**Search among crystals of four elements for a specified effective electron mass**

To find which of 9 crystals of four elements reaches an effective electron mass of 0.424 mₑ (within 0.030 mₑ), candidates were run one by one with GLLB-SC in GPAW. Prior to the calculations, each structure was relaxed with r2SCAN. Earlier calculations give the minimum direct gap for every candidate, as listed below.

```json
[
  {"candidate": "CsPbBrCl2", "structure": "P4/mmm", "minimum direct gap (eV)": 3.095},
  {"candidate": "Zn2Hg2SeS3", "structure": "P3m1", "minimum direct gap (eV)": 0.952},
  {"candidate": "BaCaTi2O6", "structure": "P4/mmm", "minimum direct gap (eV)": 4.072},
  {"candidate": "Cd6Te3Se2S", "structure": "P3m1", "minimum direct gap (eV)": 0.670},
  {"candidate": "CaTiPb2O6", "structure": "P4mm", "minimum direct gap (eV)": 2.787},
  {"candidate": "Sr2ZrTiO6", "structure": "Fm-3m", "minimum direct gap (eV)": 4.844},
  {"candidate": "BaSn2PbO6", "structure": "P4/mmm", "minimum direct gap (eV)": 3.888},
  {"candidate": "SrTe2C2N2", "structure": "C2/c", "minimum direct gap (eV)": 3.982},
  {"candidate": "SrCaTi2O6", "structure": "P4/mmm", "minimum direct gap (eV)": 4.163}
]
```

Within crystals of four elements, the minimum direct gap and the effective electron mass have tended to rise together: those with a larger minimum direct gap mostly have a larger effective electron mass. This informs the choice. A first calculation for BaCaTi2O6 returns 0.755 mₑ. With the result too high, the search moves to CaTiPb2O6, whose minimum direct gap is 2.787 eV, a smaller value. It yields 0.441 mₑ. The crystal meets the requirement, so no further candidates are checked. Total: two runs.